# Choosing the pressure for a set lattice parameter c in Al2GaInN4 (P4/mmm)

This search looks for the pressure that gives Al2GaInN4 (P4/mmm) a lattice parameter c of 8.4412 Å ± 0.0090 Å. The runs are made with PET-MAD-S 1.6 in UPET. Results can be obtained at 0, 2, 4 and 8 GPa only.

The search begins at 0 GPa, which gives 8.5113 Å.

So far the value is too high. It is known that pressure usually shortens the lattice parameters. This points to 2 GPa as the next setting. The result is 8.4856 Å.

Joined by a straight line, the last two runs reach the target at about 5.5 GPa. So the next run is at 4 GPa, the nearest setting available. It gives 8.4613 Å.

The direction was right, but the step was too small. The next run is at 8 GPa and gives 8.4164 Å.

The settings 4 GPa and 8 GPa are neighbours. The target 8.4412 Å lies between their results. Neither result is within the tolerance. The closest is 4 GPa, with 8.4613 Å. A straight line between the two results reaches 8.4412 Å at about 5.8 GPa.